**A search among crystals of space group Cm for a crystal with a given formation energy**

Which of 11 crystals of space group Cm has a formation energy of -0.5406 eV/atom, within 0.0900 eV/atom? We answer this by calculating one candidate at a time with PBE in VASP. Previous calculations provide the mean nearest-neighbour distance of all candidates, and we summarise them in the table that follows.

| candidate | mean nearest-neighbour distance (Å) |
|---|---|
| InB5Sb5As | 2.2750 |
| In3SbAsP | 2.6549 |
| Zn2Al3GaO8 | 1.9230 |
| ScAl3O6 | 1.8775 |
| NiPd2RuSi8 | 2.4067 |
| SrHfP6 | 2.3535 |
| MgHg5O6 | 2.1872 |
| Ge3TeSeS | 2.6227 |
| AlIn3BP5 | 2.2859 |
| KAgN2O4 | 1.5683 |
| ScAl4GaN6 | 1.9187 |

Among crystals of space group Cm, a larger mean nearest-neighbour distance mostly goes with a higher formation energy, as earlier results show. We use this to choose which candidate to calculate.

1. The first candidate is NiPd2RuSi8. Its formation energy comes out as -0.2870 eV/atom.
2. We are above the target and go to a smaller mean nearest-neighbour distance: the calculation for SrHfP6, with a mean nearest-neighbour distance of 2.3535 Å, yields -0.4280 eV/atom.
3. Since we are above the target, we move to a smaller mean nearest-neighbour distance. AlIn3BP5, at 2.2859 Å, gives -0.1816 eV/atom.
4. Contrary to the rule of thumb, AlIn3BP5 took us further from the target. The mean nearest-neighbour distance evidently does not decide everything, and the search goes on. Since we are above the target, we move to a smaller mean nearest-neighbour distance. MgHg5O6, at 2.1872 Å, gives -0.5723 eV/atom.

That meets the target of -0.5406 eV/atom, so the search stops with this crystal.